Let us find the biaxial strain in the (001) plane at which LiF (rock salt) reaches a strain normal to the plane of 1.10 %, to within 0.10 %. We try settings one at a time, calculating each with VASP at the PBEsol level. Only the settings -1.6, -0.8, +0.8 and +1.6 % are open to us, so we work with these.

The first run, at −0.8 %, gives 0.56 %. The current value is too low, and a crystal that is stretched in a plane usually gets thinner across it. Both together point to −1.6 % as the next setting. Running it gives 1.15 %. We are within the tolerance now, and the search stops.